Searching crystals that contain aluminium for a given effective hole mass

Calculations with PBE in CP2K are run on 12 crystals that contain aluminium in turn. The aim is an effective hole mass of 0.64 mₑ. The tolerance is 0.04 mₑ. The calculations start from structures that had already been relaxed with LDA. Earlier calculations give the band gap for every candidate. They are listed below.

```
candidate    structure  band gap (eV)
Al2Ga3InN6          Cm            2.0
Al4GaInN6         P3m1            1.6
LaLuAl2O6        I-42m            3.8
LuScAlN3          Imm2            0.3
Sr2NbAlO6       P4/mmm            0.5
GaAlSb2             Cm            0.4
LaScAlBiO6          R3            2.9
LuYAl2O6         I-42m            3.8
Al2Ga2In3P7        R3m            1.1
Sc3AlIn2N6        C2/m            0.9
LuScAl2O6        I-42m            3.1
Al2Ga3As2P3        R3m            1.3
```

Among crystals that contain aluminium, a larger band gap mostly goes with a larger effective hole mass. The search uses this to choose the next candidate. The first calculation is for Al2Ga3As2P3. The effective hole mass is 0.23 mₑ. This result is too low. The next candidate therefore has a larger band gap. It is Al2Ga3InN6, with a band gap of 2.0 eV. Its result is 0.63 mₑ. The target of 0.64 mₑ is met by this crystal. The search stops after two runs.